# Finding the biaxial strain in the (11-20) plane that gives AlBP2 (R3m) a chosen minimum direct gap

My aim was to find the biaxial strain in the (11-20) plane for which the minimum direct gap of AlBP2 (R3m) comes to 1.357 eV with an accuracy of 0.008 eV. I did this with PBE in SIESTA. My calculations are limited to the settings -1.5, -1, -0.5 and 0 %.

My first run, at 0 %, gave 1.434 eV. The starting setting was already at the limit of the range, and the value was too high, so only one direction was left to search. The run with -1 % gave 1.372 eV. The last step went the right way but not far enough, so I went further on to -1.5 %. This gave 1.331 eV. Neither -1.5 % nor -1 % gives a result within the tolerance of the target, although the target of 1.357 eV lies between their results and the two settings are neighbours. The best I could get was 1.372 eV with -1 %. A straight line between the two results reaches the target at roughly -1.18 %.